Calculations with PBE+D3(BJ) in GPAW are used to find out which pressure brings the lattice parameter a of ScIn2AsP2 (P-6m2) to 4.37 Å, to within 0.01 Å. No settings other than 0, 1.5, 3 and 4.5 GPa can be used in the calculations.

The value at 0 GPa, the first setting tried, is 4.43 Å. Because pressure usually shortens the lattice parameters, and the value at this point is too high, it makes sense to move to 3 GPa. This run gave 4.37 Å. The result is within the tolerance, so the search is complete after two runs.